Which of 12 crystals of three elements has a maximum zone-centre phonon frequency without LO shift of 548.84 cm⁻¹, within 10.00 cm⁻¹, is determined by calculating the maximum zone-centre phonon frequency without LO shift for one candidate at a time with PET-OMat-S in UPET. The mean nearest-neighbour distance of each candidate is known from earlier calculations and is listed below.

```
candidate          mean nearest-neighbour distance (Å)
AlAgTe2 (P-3m1)                                  2.898
Al2Co3Cu3 (R-3m)                                 2.433
NbWB4 (P-6m2)                                    1.951
NbAl2Ru3 (Cmmm)                                  2.632
Zr5C2N3 (C2/m)                                   2.304
FeCo4Ni4 (I4/mmm)                                2.476
GdFePt (Imma)                                    2.757
ZrSO (P4/nmm)                                    2.386
Fe2Pd5Pt (P4/mmm)                                2.744
Ta3VN2 (P3m1)                                    2.133
TiAl2Co3 (P-3m1)                                 2.496
Zr3HfSi4 (Pm)                                    2.601
```

For crystals of three elements, earlier results indicate that the maximum zone-centre phonon frequency without LO shift is mostly lower where the mean nearest-neighbour distance is larger. Candidates are chosen accordingly.

The first candidate is Fe2Pd5Pt, with a calculated maximum zone-centre phonon frequency without LO shift of 207.59 cm⁻¹.

As the last value lies below the target, Zr5C2N3, with a smaller mean nearest-neighbour distance of 2.304 Å, follows. It yields 573.07 cm⁻¹.

From a straight line through the two most recent points, a mean nearest-neighbour distance of about 2.333 Å is expected to meet the target. Among those left, ZrSO (2.386 Å) is nearest, and its result is 542.16 cm⁻¹.

The target of 548.84 cm⁻¹ is met, so this is the crystal that was looked for.